Candidates: 12 crystals of space group P-43m. The longitudinal speed of sound of each is calculated in turn with MACE-MPA-0 in MACE until one reaches 3.48 km/s within 0.20 km/s. Known mean nearest-neighbour distances of the candidates, from earlier calculations, are as follows.

| candidate | mean nearest-neighbour distance (Å) |
|---|---|
| Al4SbAs3 | 2.508 |
| InB3P4 | 2.096 |
| GaB3P4 | 2.038 |
| Ge5Sn3 | 2.561 |
| Ga3In5Ir4 | 2.686 |
| Cd4SeS3 | 2.596 |
| Nb2Cd3Sb4 | 2.772 |
| Li4Mg4As3P | 2.645 |
| La3ZnO4 | 2.416 |
| In4Sb3As | 2.771 |
| AlB3P4 | 2.032 |
| Y4Pt4GeSn3 | 2.850 |

Guide for crystals of space group P-43m: a larger mean nearest-neighbour distance mostly means a lower longitudinal speed of sound, according to earlier results.

First run: Cd4SeS3, giving 3.74 km/s.

To bring the value down, a crystal with a larger mean nearest-neighbour distance is taken: Li4Mg4As3P, at 2.645 Å. Its result is 6.18 km/s.

Against the rule of thumb, Li4Mg4As3P moved the result away from the target. The mean nearest-neighbour distance does not determine the outcome alone. The search goes on. Since the value exceeds the target, Y4Pt4GeSn3 is chosen next for its larger mean nearest-neighbour distance of 2.850 Å. Result: 3.14 km/s.

By a linear estimate from the last two results, the target lies at a mean nearest-neighbour distance near 2.827 Å. Nb2Cd3Sb4, at 2.772 Å, is the closest remaining candidate and gives 3.55 km/s.

This crystal meets the target of 3.48 km/s within tolerance. The search ends after four runs.